A search through crystals of space group P-4m2 for a wanted formation energy

In this section I try to find which of 9 crystals of space group P-4m2 has a formation energy of -2.43 eV/atom to within 0.10 eV/atom, calculating the formation energy of one candidate after another with optB88-vdW in SIESTA 5.4.2. The mean nearest-neighbour distance of each candidate is already known from earlier calculations and is listed in the table below.

```json
[
  {"candidate": "Si3Sn", "mean nearest-neighbour distance (Å)": 2.4760},
  {"candidate": "GaInP2", "mean nearest-neighbour distance (Å)": 2.4630},
  {"candidate": "NbGaO4", "mean nearest-neighbour distance (Å)": 1.9511},
  {"candidate": "Mn3SnN", "mean nearest-neighbour distance (Å)": 2.1364},
  {"candidate": "Mn3SnC", "mean nearest-neighbour distance (Å)": 2.1364},
  {"candidate": "NbAlO4", "mean nearest-neighbour distance (Å)": 1.9213},
  {"candidate": "NbInO4", "mean nearest-neighbour distance (Å)": 2.0461},
  {"candidate": "Mn3SnO", "mean nearest-neighbour distance (Å)": 2.2283},
  {"candidate": "GaBP2", "mean nearest-neighbour distance (Å)": 2.1409}
]
```

Earlier results for crystals of space group P-4m2 show that those with a larger mean nearest-neighbour distance mostly also have a higher formation energy, and this trend was used to guide the choice of candidates. The first calculation was done for GaInP2, and the result is -0.30 eV/atom. As this is too high, a crystal with a smaller mean nearest-neighbour distance was needed, so Mn3SnN (mean nearest-neighbour distance of 2.1364 Å) came next and gave -0.26 eV/atom. The value for Mn3SnN moved away from the target instead of toward it, so the mean nearest-neighbour distance is not the whole story, and further candidates were tried. Because the last result is too high, NbAlO4 was taken next, as its mean nearest-neighbour distance of 1.9213 Å is smaller, and the calculation gives -2.98 eV/atom. The last two results give a straight line that reaches the target at a mean nearest-neighbour distance of roughly 1.9648 Å, and NbGaO4, whose mean nearest-neighbour distance of 1.9511 Å is nearest among those left, gives -2.51 eV/atom. As this falls within the allowed deviation from -2.43 eV/atom, this crystal is the one that was sought, and the search stopped here.